Here, 12 crystals that contain aluminium are candidates, and the task is to find one whose band gap is 1.2 eV, within 0.1 eV. Band gap is calculated for each in turn with r2SCAN in GPAW. Relaxation of the structures had been done with PBEsol in advance. Each candidate's mean atomic mass is known beforehand and shown in the table below.

```
candidate,mean atomic mass (u)
Al2CoRu (P4/mmm),53
ScAl2InN4 (Pm),34
HfAl3 (I4/mmm),65
ScAlP2 (P3m1),33
AlGa3Bi4 (P-43m),134
YAlO3 (cubic perovskite),33
AlNi3 (Cu3Au type),51
TaAl3 (I4/mmm),65
AlGa3SbAs2P (Pm),67
Al3CoPt4 (P3m1),115
AlGaIn4N6 (Cm),53
Al2GaInN4 (P2/m),37
```

In earlier results for crystals that contain aluminium, crystals with a higher mean atomic mass mostly show a smaller band gap, and the candidates are chosen accordingly.

The first candidate is HfAl3, with a band gap of 0.0 eV.

Since the result is too low, ScAlP2 is chosen for its lower mean atomic mass (33 u). It gives 2.0 eV.

Drawing a straight line through the last two results points to a mean atomic mass of about 46 u. AlNi3, with 51 u, is nearest among those left and gives 0.0 eV.

The last two results, joined by a straight line, suggest a mean atomic mass near 40 u. Next is Al2GaInN4 (37 u), the closest remaining, with 1.9 eV.

Across four runs, the search did not find the wanted crystal. Going by the results and the guiding rule, its mean atomic mass ought to be between 37 u and 51 u. None of the untried candidates is in that range. The closest result came from Al2GaInN4, at 1.9 eV.